Matching a wanted elastic constant C11 among crystals of three elements

Among 14 crystals of three elements, we seek one whose elastic constant C11 is 330.6 GPa, within 10.0 GPa. Calculations with PBE in VASP check the candidates one at a time. Earlier calculations give the mean nearest-neighbour distance of each candidate. The table lists them.

| candidate | structure | mean nearest-neighbour distance (Å) |
|---|---|---|
| K5Sr2P3 | I4/mmm | 3.3196 |
| Ga2AsP | R3m | 2.4119 |
| ZrWTe8 | P422 | 2.8740 |
| YHF2 | P4/mmm | 2.1590 |
| LiCdF3 | cubic perovskite | 2.3910 |
| TiNbMo2 | Heusler | 2.7678 |
| Cd3SnTe4 | P4/mmm | 3.0547 |
| Lu2CdS4 | spinel | 2.6056 |
| TiTaMo2 | Heusler | 2.7719 |
| Cs2CdF4 | I4/mmm | 2.4791 |
| Ba3Se2S | P-6m2 | 3.2895 |
| NaLiSe | half-Heusler | 2.8115 |
| KZnF3 | cubic perovskite | 2.2373 |
| ZnCo3C | Pm-3m | 2.0212 |

For crystals of three elements, earlier results point one way. When the mean nearest-neighbour distance is larger, the elastic constant C11 is mostly lower. That helps decide which candidate to try. The first candidate is ZrWTe8. Its elastic constant C11 comes out at 73.9 GPa. The result is below the target. We turn to a crystal with a smaller mean nearest-neighbour distance: ZnCo3C, at 2.0212 Å. Its result is 432.1 GPa. A straight line through the last two results puts the target at a mean nearest-neighbour distance of about 2.2629 Å. Of the crystals left, KZnF3 comes closest, at 2.2373 Å. It gives 117.2 GPa. Fitting a straight line to the last two results gives a mean nearest-neighbour distance of about 2.0909 Å. So YHF2 is next, at 2.1590 Å. Its result is 201.4 GPa. The search ends here without a match. Going by the results so far and the rule behind the search, the wanted crystal should have a mean nearest-neighbour distance between 2.0212 Å and 2.1590 Å. None of the untried candidates falls in that range. The closest result came from ZnCo3C, at 432.1 GPa.